**Finding a wanted density among crystals of space group R-3m**

Among 8 crystals of space group R-3m, we look for a density of 3.565 g/cm³, with a tolerance of 0.100 g/cm³. The density is calculated with PBE in VASP, one crystal after another. The known mean atomic mass of each candidate is given in the following table.

```
candidate  mean atomic mass (u)
Tl                          204
Cu2BrCl                      61
Ge3Se2                       75
CdTeSe3                      95
PrScO                        67
BaCaS2                       60
ScAgTe2                     102
Mg7Te                        37
```

Among crystals of space group R-3m, a higher mean atomic mass has in earlier results mostly gone with a higher density, and we use this to pick the next candidate.

Our first choice is ScAgTe2, with a result of 6.248 g/cm³.

This is too high, so we go to a crystal with a lower mean atomic mass: Mg7Te, whose mean atomic mass is 37 u. It gives 2.633 g/cm³.

Linear estimation from the last two results points to a mean atomic mass of about 54 u. Next is BaCaS2, closest at 60 u, giving 3.548 g/cm³.

The search ends here, since this crystal is the one sought.